**Finding the pressure that gives TaMoP2Cl2 (P-6m2) a chosen density**

The target is a density of 6.66 g/cm³ for TaMoP2Cl2 (P-6m2), within 0.02 g/cm³, and the variable to adjust is the pressure. Each run was a calculation with PBE+D3(BJ) in VASP 6.6.1. For this part of the report, the only settings that could be modelled were 0, 1, 2 and 4 GPa.

The search began with a run at 2 GPa, giving 6.75 g/cm³. It is known that pressure raises the density. As the result up to this point was too high, this pointed towards 1 GPa, which gave 6.66 g/cm³. This is within the tolerance, so the search ended here.